**The pressure that brings CdSe (wurtzite) to a chosen volume per atom**

The volume per atom of CdSe (wurtzite) should come to 28.860 Å³, within 0.200 Å³. The question is which pressure achieves this, and r2SCAN calculations in VASP settle it. Runs were possible at a fixed set of values, namely 0, 2, 4, 6 and 8 GPa.

A first run at 2 GPa returns 27.925 Å³. The result is too low. Basic physics says that pressure lowers the volume per atom. This makes 0 GPa the sensible next setting. It returns 28.932 Å³. This meets the target closely enough, and the search ends.